The target is a density of 6.548 g/cm³ for Zr3Al (Cu3Au type), within 0.020 g/cm³. The setting to vary is the pressure. Each run uses LDA in CP2K. We can run the calculation at 0, 2, 4, 6 and 8 GPa, and at no other setting.

The first run is at 0 GPa. It gives 6.330 g/cm³.

The value so far is too low. We know that pressure raises the density. The next setting is therefore 4 GPa. It gives 6.547 g/cm³.

This is within the tolerance. The search ends.